Among 13 crystals with the half-Heusler structure, we seek one whose refractive index is 1.81, to within 0.10. Runs in Quantum ESPRESSO with PBEsol give the refractive index candidate by candidate. From earlier calculations, the candidates have the following band gaps:

```
candidate,band gap (eV)
TiPtSn,0.810
TiCoSb,1.109
TiPtSi,0.897
NbRuBi,0.399
LiZnP,1.144
TaFeSb,0.860
SrHF,4.406
HfPdSi,0.695
ZrNF,3.197
ZnHF,1.907
HfPdGe,0.584
NbCoSn,1.025
NaSrSb,1.562
```

Earlier results for crystals with the half-Heusler structure show a trend: as the band gap grows, the refractive index mostly falls. This trend steers the choice of the next candidate. The first candidate is NbCoSn, with a refractive index of 4.89. Since the value is too high, we choose SrHF, whose band gap is larger at 4.406 eV. Its result is 1.68. Since the value is too low, we choose ZrNF, whose band gap is smaller at 3.197 eV. Its result is 2.61. After three runs, no candidate remains in the expected range. Judging by the results and the rule behind the search, the wanted crystal should have a band gap between 3.197 eV and 4.406 eV. No untried crystal lies there. The closest result comes from SrHF, with 1.68.